Finding a match for a given mean nearest-neighbour distance in crystals that contain scandium

Task: find which of 11 crystals that contain scandium has a mean nearest-neighbour distance of 2.6034 Å, within 0.0300 Å. The mean nearest-neighbour distance is calculated for one candidate at a time, with PBEsol in VASP 6.6.1.

The mean atomic mass of each candidate is already known:

| candidate | mean atomic mass (u) |
|---|---|
| YSc6InN8 (C2/m) | 36.6 |
| Sc3InN4 (Pmm2) | 38.2 |
| YSc4Al3N8 (Pm) | 28.9 |
| ScGaIn2N4 (I-4m2) | 50.0 |
| ScAl3Ga4O12 (R3) | 29.8 |
| ScNi2Ge2 (I4/mmm) | 61.5 |
| ScPdAs (half-Heusler) | 75.4 |
| Sc2GeTe3Se (Imm2) | 89.2 |
| Sc3AlO6 (R3) | 25.8 |
| LaYScAlO6 (R3) | 39.6 |
| ScGaIn2P4 (P3m1) | 58.5 |

The choice follows a trend seen in earlier results. For crystals that contain scandium, those with a higher mean atomic mass mostly have a larger mean nearest-neighbour distance. Start: ScNi2Ge2, with a mean nearest-neighbour distance of 2.4398 Å. Too low. We choose ScPdAs, with a higher mean atomic mass of 75.4 u. It gives 2.6226 Å. This crystal fits the target 2.6034 Å. The search ends here, after two runs.